## Search among crystals of space group Pm for a crystal with a set density

Among 9 crystals of space group Pm, a crystal with a density of 3.2 g/cm³, within 0.2 g/cm³, is sought. Candidates are calculated one after the other with RPBE in SIESTA 5.4.2. The mean atomic mass of each candidate is already known and is listed below.

\begin{tabular}{lr}
\hline
candidate & mean atomic mass (u) \\
\hline
PdPtSi & 109.86 \\
ZrTaSiGe & 93.22 \\
ZrTa3Si4 & 93.30 \\
Ti3PtSi4 & 56.38 \\
ZnCd5Se5S & 87.86 \\
Ta3NiSi4 & 89.24 \\
Mg2Zn2SeS3 & 44.32 \\
CoPd4PtSi3 & 84.88 \\
Co2Ni2PtSi3 & 64.32 \\
\hline
\end{tabular}

Among crystals of space group Pm, a higher mean atomic mass has mostly been found together with a higher density in earlier results. The choice of the next candidate is guided by this.

A first calculation was made for Co2Ni2PtSi3, giving 8.4 g/cm³. Since the result was too high, Mg2Zn2SeS3 was chosen next for its lower mean atomic mass of 44.32 u. A value of 3.1 g/cm³ was obtained. Since this crystal meets the target, it is taken as the result of the search, which required two runs.